This section follows a search for the biaxial strain in the (001) plane at which the mean nearest-neighbour distance of LaCo2Ge2 (I4/mmm) equals 2.4931 Å within 0.0010 Å, using WC in SIESTA. The calculations can only be run at the following settings: -2.25, -1.5, -0.75 and 0 %.

The search begins at 0 %, where the value is 2.5068 Å. As stretching a crystal usually moves its atoms apart, and the present value is too high, the search moves towards -1.5 %. With this setting we obtain 2.4929 Å.

This result is close enough to the target of 2.4931 Å, and the search stops after two runs. Interpolating between the calculated points gives about -1.478 % as the setting for exactly 2.4931 Å.